Adjusting the density of LaFeNi4 (P-6m2) by varying the biaxial strain in the (0001) plane

The question here is which biaxial strain in the (0001) plane gives LaFeNi4 (P-6m2) a density of 8.48 g/cm³, to within 0.01 g/cm³. Calculations with PBEsol, run in VASP, are used to answer it. Calculations are available only at the following settings: 0, +0.75, +1.5 and +2.25 %.

We begin at 0 %, which yields 8.56 g/cm³. The value so far is too high. Since stretching a crystal usually lowers its density, the next run moves to +1.5 %, which gives 8.41 g/cm³.

A straight line through the last two runs reaches the target at about +0.80 %. The nearest available setting is +0.75 %, which gives 8.48 g/cm³. That is within the tolerance, and no further run is needed.